This search looks for the share of Zr replaced by Sc that gives ZrB2 (P6/mmm) a longitudinal speed of sound of 9.9 km/s, within 0.1 km/s. All runs use PET-OMAD-S in UPET. The choice is limited to 0, 33.3, 66.7 and 100 %. Runs at other settings are not possible.

The search starts at 33.3 %, which gives 9.4 km/s.

The value lies below the target. A second run at 0 % should show the direction. It gives 8.9 km/s.

A straight line through the last two runs reaches the target at about 67 %. The nearest available setting is 66.7 %. It gives 9.9 km/s.

This lies within the tolerance. The search ends.